# Pressure as a control on the lattice parameter a of Ge9Sn (Imm2)

Goal: a lattice parameter a of 4.045 Å for Ge9Sn (Imm2), within 0.005 Å, by choice of pressure. The runs are done with PBEsol in GPAW 26.7.0. The choice of settings is limited to 0, 2, 4 and 6 GPa.

A first run at 0 GPa returns 4.081 Å. The value so far is too high. Since pressure usually shortens the lattice parameters, the next run uses 2 GPa. It gives 4.042 Å. The value is close enough to the target, so the search ends after two runs.